### Finding the biaxial strain in the (11-20) plane that gives AgInTe2 (R3m) a wanted density

Here we search for the biaxial strain in the (11-20) plane that gives AgInTe2 (R3m) a density of 5.54 g/cm³, within 0.01 g/cm³, using PBE in VASP 6.6.1. Keep in mind that runs can be done at -0.8, 0, +0.8 and +1.6 % and nowhere in between.

We start at +0.8 % and get 5.59 g/cm³.

Because stretching a crystal usually lowers its density, a value that is too high points to +1.6 %. That run gives 5.54 g/cm³.

The result is within the tolerance, so no more runs are needed. The search took two runs.